One candidate at a time, mBJ calculations in VASP 6.6.1 give the effective electron mass of 12 crystals that contain germanium, until one reaches 0.593 mₑ within 0.010 mₑ. The geometries come from an earlier relaxation with PBE. For each candidate, the band gap is already known from previous calculations:

| candidate | structure | band gap (eV) |
|---|---|---|
| SiGeSn2O8 | C2/m | 2.69 |
| Si2GeSn3O12 | P1 | 4.46 |
| Mg2HfGeO6 | R3 | 5.68 |
| Si3Ge3N8 | P-6 | 4.15 |
| Hf4SiGeSn2O16 | P-4m2 | 4.82 |
| Si2GeSnO8 | Pmmm | 3.42 |
| HfGeO4 | Cmmm | 3.22 |
| GePb2O6 | C2 | 1.23 |
| ZrGeSn2O8 | Pmm2 | 2.28 |
| GeSn3O8 | Pmmm | 2.04 |
| Si3Ge3N8 | Imm2 | 3.40 |
| SiGePb2O8 | C2/m | 0.53 |

Previous work on crystals that contain germanium shows that their band gaps and effective electron masses mostly increase together, which guides the selection.

1. We begin with HfGeO4. Its effective electron mass comes out as 0.412 mₑ.
2. This is too low, so a crystal with a larger band gap is next: Hf4SiGeSn2O16, with 4.82 eV. It gives 0.600 mₑ.

Its value matches the target of 0.593 mₑ within the tolerance, so this is the crystal the search looked for.